Finding a crystal with a given effective hole mass among crystals of three elements

Among 16 crystals of three elements, we looked for an effective hole mass of 0.47 mₑ, within 0.06 mₑ. The effective hole mass was computed with r2SCAN in VASP for one candidate at a time. For each candidate, the band gap is known from earlier calculations, as shown in the following table.

```
candidate          band gap (eV)
Na4GeO3 (Cc)                2.26
CaGe2O5 (C2/c)              3.36
LiAgCl2 (R-3m)              3.10
CaMg2Se3 (P-3m1)            2.88
PtSnS4 (P-4m2)              1.59
BiTeF (P6_3mc)              1.46
Zn2Cd3Se5 (R3m)             1.12
CaMg2As2 (P-3m1)            1.67
Au3PS3 (R3c)                1.99
Zr3TiO8 (Pmmm)              2.13
MgCd2Se3 (I-4m2)            1.66
Ca2ZnAs2 (I4/mmm)           0.53
ZnMoN2 (P6_3/mmc)           0.46
AlIn3As4 (Pm)               0.61
B3AsP2 (Imm2)               1.33
Cs3P2Cl9 (P-3m1)            2.34
```

We guided the choice by a trend seen in earlier results for crystals of three elements. Those with a larger band gap mostly show a larger effective hole mass.

Zn2Cd3Se5 was calculated first. It gives 0.29 mₑ.

To raise the result, we chose B3AsP2, whose band gap is larger (1.33 eV). This gives 0.26 mₑ.

With B3AsP2, the value moved away from the target. The band gap is therefore not all that matters, and we continued the search. To raise the result, we chose PtSnS4, whose band gap is larger (1.59 eV). This gives 0.98 mₑ.

A straight line through the last two results puts the target at a band gap of about 1.41 eV. Of the remaining candidates, BiTeF comes nearest (1.46 eV). It gives 0.51 mₑ.

With 0.51 mₑ, BiTeF meets the target. This took four runs.